## The volume per atom of Zn5CdSeS5 (P3m1) as a function of biaxial strain in the (11-20) plane, with a search for a target value

At which biaxial strain in the (11-20) plane does the volume per atom of Zn5CdSeS5 (P3m1) reach 21.269 Å³, within 0.050 Å³? I answer this with MACE-MPA-0 calculations in MACE 0.3.16. The available settings are -2, -1, 0, +1 and +2 %, and I have no runs between them.

The first run, at 0 %, gives 21.755 Å³. So far the result is too high, and stretching a crystal usually gives it more volume. I therefore tried -1 % next and got 21.512 Å³. A straight line through the last two runs reaches the target at about -2.0 %. The nearest available setting is -2 %, which gives 21.286 Å³. This is within the tolerance, so I stopped after three runs.